Finding the share of La replaced by Li that gives La3Si2 (P4/mbm) a target volume per atom

The goal is a volume per atom of 14.9 Å³, within 0.6 Å³, for La3Si2 (P4/mbm), and the setting we vary is the share of La replaced by Li. All runs use PBEsol in VASP 6.6.1. The settings open to us are 0, 16.7, 50, 83.3 and 100 %, and no runs are possible in between.

Starting from 16.7 %, the result is 26.5 Å³. That is above the target. To see which way the value moves, we also ran at 50 % and obtained 22.1 Å³. The change was in the right direction but not large enough, so the next run at 100 % goes further and gives 15.3 Å³. The result is within the tolerance, which completes the search after three runs.